## Search among crystals of space group P31m for a set Debye temperature

We search 15 crystals of space group P31m for a Debye temperature of 556.3 K, allowing 20.0 K. The Debye temperature of each candidate is computed separately with MACE-MPA-0 in MACE. Below is the mean nearest-neighbour distance of each candidate, as obtained in earlier calculations.

| candidate | mean nearest-neighbour distance (Å) |
|---|---|
| AlGa5N6 | 1.938 |
| TiOsSb | 2.603 |
| Sc2AlGa3N6 | 1.957 |
| Zn6Te5S | 2.552 |
| Al3GaIn2P6 | 2.410 |
| B6AsP2N3 | 1.707 |
| AlGa3In2Sb6 | 2.707 |
| In6As3P2N | 2.447 |
| Sc3Al3Ga5BN12 | 1.884 |
| In6Sb5N | 2.576 |
| Al3B3SbP2N3 | 1.793 |
| TiW3Si2C6 | 1.923 |
| Ti5SiC6 | 1.997 |
| Li3AlGa2O6 | 1.814 |
| GeSn6C5 | 2.244 |

Earlier results for crystals of space group P31m show that those with a larger mean nearest-neighbour distance mostly have a lower Debye temperature. This guides the choice of candidates.

The first candidate is Li3AlGa2O6, and its Debye temperature comes out as 523.6 K. Too low. The next choice is Al3B3SbP2N3, whose mean nearest-neighbour distance of 1.793 Å is smaller, and its result is 548.2 K. This crystal falls within the tolerance and is therefore the match. The search took two runs.